Which biaxial strain in the (001) plane puts the density of HfN (rock salt) at 14.092 g/cm³, within 0.030 g/cm³? Calculations with PBE in VASP 6.6.1 settle it. Runs are only available at -2.4, -1.6, -0.8 and 0 %.

First run at 0 %, result 13.712 g/cm³. Stretching a crystal usually lowers its density. With the current value too low, that points to -1.6 %, and the run there gives 14.074 g/cm³. Close enough to 14.092 g/cm³, so that ends the search after two runs.